# Finding a desired minimum direct gap among crystals of space group C2

This search covers 11 crystals of space group C2. We seek a minimum direct gap of 3.8 eV within 0.2 eV. Each candidate is calculated in turn with r2SCAN in the unnamed code.

The mean nearest-neighbour distance of the candidates, from earlier calculations, is listed below.

\begin{tabular}{lr}
\hline
candidate & mean nearest-neighbour distance (Å) \\
\hline
In2Cu2SeS3 & 2.37 \\
Be2Cd2Te3Se & 2.45 \\
NaCuH2O2 & 1.34 \\
Si3GeO8 & 1.63 \\
CdSi2SnO7 & 1.71 \\
Hg4GeSnSe8 & 2.53 \\
Al3Ga2P5 & 2.37 \\
Mg2Cd2Te3Se & 2.69 \\
SnC3O8 & 1.42 \\
Mg3Si2GeP6 & 2.34 \\
Li4GeCO6 & 1.64 \\
\hline
\end{tabular}

The choice follows a trend from earlier results for crystals of space group C2: where the mean nearest-neighbour distance is larger, the minimum direct gap is mostly smaller. For Hg4GeSnSe8, the first candidate, the minimum direct gap is 0.7 eV. Since this is too low, a crystal with a smaller mean nearest-neighbour distance is taken next: Si3GeO8, with a mean nearest-neighbour distance of 1.63 Å, which gives 5.6 eV. Since the value is too high, we try Mg3Si2GeP6. Its mean nearest-neighbour distance of 2.34 Å is larger. The result is 0.9 eV. Since the value is too low, we try Li4GeCO6. Its mean nearest-neighbour distance of 1.64 Å is smaller. The result is 5.2 eV. By a straight line through the last two points, the target lies near a mean nearest-neighbour distance of 1.87 Å. We take CdSi2SnO7, with 1.71 Å, and obtain 3.8 eV. The tolerance is met. The search is complete after five runs.